Finding the biaxial strain in the (001) plane that gives TiCoSb (half-Heusler) a chosen volume per atom

At which biaxial strain in the (001) plane does the volume per atom of TiCoSb (half-Heusler) come to 16.581 Å³, within 0.030 Å³? I answered this with calculations using PET-OMAD-S in UPET 0.3.1. Only 0, +0.8, +1.6 and +2.4 % can be used as settings.

The first run, at 0 %, gives 16.411 Å³. At this point the result was too low. It is known that stretching a crystal usually gives it more volume, so the next run used +0.8 % and gave 16.581 Å³. This falls within the tolerance, which ends the search after two runs.